Among 10 crystals of space group C2/c, one with a band gap of 0.443 eV within 0.100 eV is sought. Candidates are calculated one after the other with PBE using GPAW. The following table lists the known mean atomic mass of each candidate.

```json
[
  {"candidate": "AgAsO3", "mean atomic mass (u)": 46.2},
  {"candidate": "Ta2O5", "mean atomic mass (u)": 63.1},
  {"candidate": "KFeS2", "mean atomic mass (u)": 39.8},
  {"candidate": "YTaS4", "mean atomic mass (u)": 66.3},
  {"candidate": "TaBiSe4", "mean atomic mass (u)": 117.6},
  {"candidate": "KFeTe2", "mean atomic mass (u)": 87.5},
  {"candidate": "KFeSe2", "mean atomic mass (u)": 63.2},
  {"candidate": "Li2CO3", "mean atomic mass (u)": 12.3},
  {"candidate": "LiAuS2", "mean atomic mass (u)": 67.0},
  {"candidate": "Mg3Sc2N4", "mean atomic mass (u)": 24.3}
]
```

In selecting candidates, use is made of the observation, based on earlier results for crystals of space group C2/c, that a higher mean atomic mass is mostly associated with a smaller band gap. The calculation for AgAsO3, taken first, gives 0.802 eV. To lower the result, a candidate with a higher mean atomic mass is selected, namely Ta2O5 (63.1 u). It yields 3.080 eV. The result for Ta2O5 moved away from the target, contrary to the rule of thumb, which shows that the mean atomic mass is not the only factor. Since the result exceeds the target, the next candidate is chosen with a higher mean atomic mass. This is TaBiSe4, with a mean atomic mass of 117.6 u, and its calculation yields 0.469 eV. The result matches the target of 0.443 eV within the tolerance, so this crystal is identified as the one sought.